The goal is to find, among 12 crystals of space group Immm, a crystal with a formation energy of -1.43 eV/atom. A deviation of 0.09 eV/atom is accepted. The formation energy of each candidate is computed separately with PBE+U in VASP. The following table gives the mean atomic mass of all candidates. These values were available before the search.

\begin{tabular}{lr}
\hline
candidate & mean atomic mass (u) \\
\hline
Sr3Co2O5 & 46.07 \\
LaGd2Ni4P4 & 73.83 \\
GdFe6Os4Mo2 & 111.16 \\
Eu12Rh5Sb & 136.66 \\
GdNb2Fe10 & 69.35 \\
Eu2LuRh3Si8 & 72.31 \\
CaMn3Pt4O12 & 58.86 \\
Gd2ErAl9Pt2 & 79.63 \\
LaCr4Cu3O12 & 36.48 \\
Cr2In6SnO8 & 61.15 \\
Eu2Mn3O5 & 54.87 \\
Sr3Fe2O5 & 45.45 \\
\hline
\end{tabular}

The choice of candidates follows a trend seen in earlier results for crystals of space group Immm. In these, a higher mean atomic mass usually comes with a higher formation energy. First, Eu2LuRh3Si8 is calculated. The result is -0.52 eV/atom. This is too high. A crystal with a lower mean atomic mass is next: Sr3Fe2O5, with 45.45 u. It gives -2.46 eV/atom. The target is estimated at a mean atomic mass of about 59.71 u by a straight line through the last two points, and CaMn3Pt4O12, with 58.86 u, is the closest remaining choice. It gives -1.47 eV/atom. This crystal fulfils the target of -1.43 eV/atom. The search is complete.